## Tuning the band gap of ZrGeO4 (I-4m2) by biaxial strain in the (110) plane

The biaxial strain in the (110) plane is varied until the calculated band gap of ZrGeO4 (I-4m2) comes within 0.020 eV of 3.678 eV. All runs use r2SCAN in VASP. The admissible settings for a run are limited to -1.5, 0, +1.5 and +3 %.

The first run, at +3 %, gives 3.360 eV.

The value from the first run was too low, and that run already used an extreme setting. So the search can only go one way. 0 % comes next and gives 3.623 eV.

The direction was correct, though the step was too small. At −1.5 %, further along, the result is 3.682 eV.

This result lies within the tolerance, and the search ended.

All calculations described above are summarized below in chronological order.

```
strain (%)  band gap (eV)
3                   3.360
0                   3.623
−1.5                3.682
```